Screening films that contain tantalum for a target density of states near the Fermi level

PBEsol calculations in the unnamed code, one candidate at a time, seek a density of states near the Fermi level of 0.46 states/eV per atom (within 0.03 states/eV per atom) among 14 films that contain tantalum. Earlier calculations provide the mean nearest-neighbour distance of every candidate, listed below.

```
candidate          crystal structure                     film  mean nearest-neighbour distance (Å)
Ta10CoNiMo8(110)                   –   9 Å, Ni at the surface                                2.653
Ta3V13Pt2(101)                     –  11 Å, Ta at the surface                                2.521
TaMo3N4(10-10)                 P-3m1                    4.9 Å                                2.064
ZrTa2C3(10-10)                 P-3m1                    8.3 Å                                2.085
TiTaSi4(010)                    Amm2                    3.5 Å                                2.471
TaNbN(11-20)                    P3m1                    6.2 Å                                2.071
HfTaNbC3(010)                   Imm2                   11.2 Å                                2.180
Ta10B2C3S5(11-20)                  –    8 Å, B at the surface                                2.239
TaMo2(100)                      Fmmm                    7.9 Å                                2.631
TaNbC2(11-20)                   R-3m                    4.7 Å                                2.161
Ti10Ta5Bi3P2(110)                  –   12 Å, P at the surface                                2.741
ZrTaCu(100)                     I4mm                    7.2 Å                                2.707
Ta2NbWMo2(010)                  Cmm2                    4.6 Å                                2.643
Ta8Co(110)                    I4/mmm                   13.5 Å                                2.715
```

Earlier results for films that contain tantalum show that a larger mean nearest-neighbour distance mostly goes with a higher density of states near the Fermi level. This guides the choice among the candidates. First candidate: ZrTaCu(100), giving 1.07 states/eV per atom. Since the value is too high, the search moves to a smaller mean nearest-neighbour distance: TaNbC2(11-20) (2.161 Å), giving 0.59 states/eV per atom. The result is too high, so TaNbN(11-20) follows, with a smaller mean nearest-neighbour distance of 2.071 Å. It yields 0.73 states/eV per atom. Contrary to the rule of thumb, the value for TaNbN(11-20) departs from the target. Other factors than mean nearest-neighbour distance matter, and the search goes on. To bring the value down, TaMo3N4(10-10) with a smaller mean nearest-neighbour distance (2.064 Å) is calculated next: 0.46 states/eV per atom. TaMo3N4(10-10) gives 0.46 states/eV per atom, which meets the target of 0.46 states/eV per atom, after four runs.